Goal: a mean nearest-neighbour distance of 2.3922 Å (within 0.0020 Å) for NiPtSi (half-Heusler), to be reached by adjusting the pressure. All runs used PBEsol in VASP. We could run the calculations at 0, 2.5, 5 and 10 GPa, and at no other settings.

Started at 0 GPa. Result: 2.4013 Å. Result too high. Because pressure usually brings the atoms closer together, the search moved to 5 GPa, which returned 2.3821 Å. The last two results, joined by a straight line, put the target near 2.4 GPa. The next run was at 2.5 GPa, the closest available, and gave 2.3914 Å. The search ended here, since the result was inside the tolerance. Total: three runs.